Search over pressure for In5Ni2Ag2Bi (P3m1). Target lattice parameter c: 11.6616 Å within 0.0090 Å. Each run is an r2SCAN calculation in VASP. The choice is limited to 0, 0.5, 1, 1.5 and 2 GPa. Runs at other settings are not possible.

The first run is at 1 GPa. It gives 11.7539 Å.

The value so far is too high. It is known that pressure usually shortens the lattice parameters. So the next setting is 1.5 GPa. It gives 11.7047 Å.

By a straight line through the last two results, the target lies near 1.94 GPa. 2 GPa is the closest setting available. It yields 11.6647 Å.

The target was 11.6616 Å. This result is within the tolerance. No further runs are needed.